Which strain along [001] under uniaxial stress gives VWN2 (Pmm2) a mean nearest-neighbour distance of 2.1176 Å, within 0.0008 Å? Runs with PBE+rVV10L in VASP are used to find it. Runs are available only at -2.4, -1.6, -0.8 and 0 %.

At 0 %, the first run gives 2.1226 Å. So far the result is too high. Because stretching a crystal usually moves its atoms apart, the search moved to -0.8 %. That run gave 2.1173 Å. This is within the tolerance of the target, so the search stops.